# Crystals that contain iron screened for formation energy

I used PBEsol in VASP to find which of 12 crystals that contain iron reaches a formation energy of -1.983 eV/atom. The tolerance was 0.100 eV/atom, and each run covered one candidate. I looked up the mean nearest-neighbour distance for each candidate in earlier calculations. The table below lists them.

| candidate | structure | mean nearest-neighbour distance (Å) |
|---|---|---|
| Fe4Sb3AsS4 | P1 | 2.27 |
| Fe2NiPt | I4/mmm | 2.57 |
| FeCo3 | P2/m | 2.44 |
| FeNi3B4 | Pm | 1.94 |
| FeNi6Sb | P4/mmm | 2.48 |
| TaFeB | P-62m | 2.25 |
| Fe3Ni4Pt | P4/mmm | 2.50 |
| Fe3Ni2 | C2/m | 2.40 |
| La2FeO4 | Fmmm | 2.13 |
| Mg3FeSi2O8 | Pmc2_1 | 1.76 |
| Na2FeSnS4 | I-42m | 2.40 |
| AlFeCoNi | P4mm | 2.43 |

Earlier results tell us something about crystals that contain iron. When the mean nearest-neighbour distance is larger, the formation energy is mostly higher too. I relied on that.

The first candidate is FeCo3. Its formation energy comes out as 0.034 eV/atom. The value is too high. Next came FeNi3B4, with a smaller mean nearest-neighbour distance of 1.94 Å. That gives -0.360 eV/atom. The result is above the target. I moved to a crystal with a smaller mean nearest-neighbour distance, Mg3FeSi2O8 with 1.76 Å. It comes out at -2.608 eV/atom. The short answer is that the search found nothing. In total it took three runs. Based on what we computed and on the search rule, the mean nearest-neighbour distance we need lies between 1.76 Å and 1.94 Å. I went through the candidates we had not tried yet. None of them has a mean nearest-neighbour distance in that range. The best we got was -2.608 eV/atom, for Mg3FeSi2O8.